Calculations with HSE06 in VASP were run on one candidate at a time to find which of 11 films that contain tellurium had an ionisation energy of 6.45 eV, within 0.06 eV. These calculations started from structures that had already been relaxed with PBEsol. For each candidate, band gap was available from earlier calculations and is shown here.

| candidate | crystal structure | film | band gap (eV) |
|---|---|---|---|
| PbTe(110) | rock salt | 11.5 Å | 0.523 |
| Ge3Te2S(010) | Cm | 8.1 Å | 1.137 |
| Mg4TeSeS2(11-20) | P3m1 | 10.5 Å | 3.185 |
| Zn2TeS(11-20) | P3m1 | 4.0 Å | 3.912 |
| In2TeS(100) | Pmn2_1 | 8.4 Å | 1.397 |
| LiSbTe2(11-20) | R-3m | 4.3 Å | 1.675 |
| InTe(110) | C2/m | 16.6 Å | 0.537 |
| CdHgTeS(11-20) | P3m1 | 6.6 Å | 2.156 |
| GeSn2Te2S(11-20) | P3m1 | 4.2 Å | 1.545 |
| HgTe(110) | zinc blende | 9.2 Å | 1.247 |
| MgTe(11-20) | wurtzite | 16.0 Å | 3.407 |

Among films that contain tellurium, a larger band gap had mostly gone with a higher ionisation energy in earlier results, and the choice was guided by this. Ge3Te2S(010) was calculated first and gave 5.05 eV. Since the last result fell short of the target, MgTe(11-20) was tried next, as its band gap of 3.407 eV was larger. It gave 6.43 eV. The candidate MgTe(11-20) gave 6.43 eV, which met the target, and the search stopped after two runs.